We look for a crystal among 9 crystals that contain gallium with a minimum direct gap of 1.772 eV. A result within 0.100 eV counts. Each candidate is calculated on its own with r2SCAN+D3(BJ) in the unnamed plane-wave code.

Below is the volume per atom of each candidate. These numbers are from earlier calculations.

| candidate | volume per atom (Å³) |
|---|---|
| GaCuSe2 (I-42d) | 21.454 |
| Ga2SbBr (Cm) | 29.116 |
| AlGa7P8 (P-4m2) | 20.025 |
| YGa3O6 (R3) | 10.538 |
| AlGa2Tl3Se3S3 (Cm) | 25.682 |
| Ga2O3 (Pbcn) | 9.311 |
| GaB3AsN3 (Pmm2) | 12.231 |
| Sc4AlGaN6 (C2/m) | 10.477 |
| AlGa4InP6 (R3) | 20.871 |

Earlier results for crystals that contain gallium show a trend. Those with a larger volume per atom mostly have a smaller minimum direct gap. I used this to choose the next candidate.

The search begins with AlGa2Tl3Se3S3. Its minimum direct gap is 0.565 eV.

That value is too low. We move to a smaller volume per atom and take AlGa7P8, whose volume per atom is 20.025 Å³. The result is 1.821 eV.

This is within the tolerance. So this crystal is the one, found after two runs.